The aim here is to find the strain along [010] under uniaxial stress at which the uniaxial stress of Nb3WO8 (C2/m) reaches 2.329 GPa, within 0.400 GPa. The calculations use PBEsol in VASP 6.6.1. The settings available for the runs were -1.5, -0.75, +0.75 and +1.5 %, and no others.

Our first run is at +1.5 %, and it comes out at 4.013 GPa. The value so far is too high. Since more stretching needs more tensile stress, the next setting should lie on the side that corrects this, so we try -0.75 %, which gives -2.289 GPa. From the last two runs, a linear estimate gives about +0.90 %. We take the nearest available setting, +0.75 %, and obtain 2.102 GPa. Since the result now agrees with the target within the tolerance, no further runs are needed.